Our goal is a lattice parameter b of 7.136 Å for LiInO (C2/m), within 0.010 Å, and the setting we can change is the pressure. We find it by running r2SCAN calculations in the unnamed plane-wave code. Before we look for an answer, keep in mind that calculations can only be run at a fixed set of settings, namely 0, 2, 4 and 8 GPa.

To start, we run the calculation at 0 GPa. It gives 7.217 Å.

Let us use what we know from physics. The current value is too high, and pressure usually shortens the lattice parameters. That points us toward 4 GPa, and the calculation gives 7.057 Å.

If we draw a straight line through the last two results, it meets the target at roughly 2.0 GPa. We take the closest available setting, 2 GPa, and get 7.130 Å.

Because this is within the tolerance, the search is finished after three runs.